This search goes through 11 crystals of space group I4mm to find a formation energy of −2.0555 eV/atom, within 0.1000 eV/atom. We calculate the formation energy with LDA in SIESTA 5.4.2 for one crystal at a time. We start from the mean atomic mass of each candidate, which the table gives:

```
candidate   mean atomic mass (u)
Cd4SnTe2S3                  92.0
Bi3SbBr4O4                  94.4
Sr3PbO4                     66.8
RbBaLi2Se4                  69.1
In2AuBi2                   168.9
MgSnO2                      43.8
In2AgBi2                   151.1
RbLi2PbSe4                  77.8
TaVS5                       56.0
VWO5                        45.0
NbWO5                       51.0
```

To choose among the candidates, the search uses what earlier results show for crystals of space group I4mm, namely that a higher mean atomic mass mostly comes with a higher formation energy. The search starts with TaVS5, whose formation energy comes out as −0.5462 eV/atom. A lower mean atomic mass should bring the value down, so we try MgSnO2 (43.8 u) and find −2.1056 eV/atom. This crystal is therefore the one the search looks for.